To identify a crystal with a formation energy of -0.539 eV/atom (tolerance 0.050 eV/atom) among 15 crystals that contain arsenic, candidates were calculated sequentially with PBE in Quantum ESPRESSO.

The following table lists the candidates with their mean atomic masses, which are known beforehand.

```
candidate            mean atomic mass (u)
Al5GaSb3As2P (Pm)                    62.6
Ta2PbAs2O9 (I4/mmm)                  61.6
TiInAs2 (P3m1)                       78.1
AlIn5As4P2 (Cm)                      80.2
Sr2NiCu3As4 (C222)                   72.4
AlInAsP (P3m1)                       61.9
AlGa3As2N2 (Cm)                      51.8
V6SiAs (Pm-3)                        51.1
HfGaNi2As (I4mm)                     88.1
BaCo2SbAsO8 (R3)                     44.6
GaIn6As6P (Imm2)                     88.5
Al2BiAs (P-4m2)                      84.5
AlIn4As2P3 (R3m)                     72.9
Al5As2P3 (Imm2)                      37.8
AgHgAsS3 (Cc)                        79.9
```

Earlier results show that formation energies of crystals that contain arsenic mostly rise with their mean atomic masses. The choice of candidates follows this.

The first candidate is TiInAs2. Its formation energy comes out as -0.205 eV/atom. The result exceeds the target. The next candidate has a lower mean atomic mass: Al5GaSb3As2P (62.6 u), which gives -0.296 eV/atom. Above target. Next is AlGa3As2N2, with a lower mean atomic mass (51.8 u). Result: -0.186 eV/atom. With AlGa3As2N2 the deviation increased, against the expected trend. The mean atomic mass alone does not account for the result, so further runs follow. Since the value is above the target, Al5As2P3 is chosen next for its lower mean atomic mass of 37.8 u. It yields -0.572 eV/atom. With this result the target of -0.539 eV/atom is met. This is the crystal sought.